The search looks among 10 crystals of space group P-6m2 for one with a basal-plane phonon-limited resistivity at 300 K of 48.39 μΩ cm, within 2.00 μΩ cm. Each candidate is calculated in turn with PBEsol in the unnamed plane-wave code. Earlier calculations give the Drude plasma energy of each candidate. The table below lists them.

| candidate | Drude plasma energy (eV) |
|---|---|
| TaW2C3 | 4.063 |
| TiTaN2 | 4.490 |
| BaAlGa | 2.656 |
| InCu2Sn | 7.880 |
| Cu2SnSb | 7.234 |
| TiNb2N3 | 2.752 |
| SrCdSi | 3.115 |
| Sr2NiCuSb2 | 3.193 |
| NbW2CN2 | 4.610 |
| BaAlSi | 3.439 |

The search was guided by earlier results for crystals of space group P-6m2. In these, the basal-plane phonon-limited resistivity at 300 K is mostly lower where the Drude plasma energy is higher.

1. The first calculation, for TaW2C3, gives 17.92 μΩ cm.
2. This lies below the target. A lower Drude plasma energy is needed. TiNb2N3 has 2.752 eV and gives 24.94 μΩ cm.
3. The result is below the target. So the next candidate has a lower Drude plasma energy: BaAlGa, at 2.656 eV. It gives 91.21 μΩ cm.

Of the values computed in three runs, the one for TiNb2N3 (24.94 μΩ cm) came closest. By those results and the search rule, the wanted crystal should have a Drude plasma energy between 2.656 eV and 2.752 eV. No untried candidate falls there, so the search ends without a result.